Adjusting share of Gd replaced by Y to reach a target lattice parameter c in Gd2CuO4 (I4/mmm)

The aim is to find the share of Gd replaced by Y at which the lattice parameter c of Gd2CuO4 (I4/mmm) reaches 11.6902 Å, within 0.0100 Å, using r2SCAN calculations in the unnamed plane-wave code. For now, the runs are limited to the settings 0, 25, 50, 75 and 100 %.

Starting at 25 %, the calculation gives 11.8046 Å.

Next comes 0 %, because the value is too high and one run alone does not tell which way to go. This gives 11.8745 Å.

The linear estimate through the last two points is about 66 %. At 75 %, the nearest setting available, the result is 11.6868 Å.

Here the result falls within the tolerance around the target 11.6902 Å, and the search ends.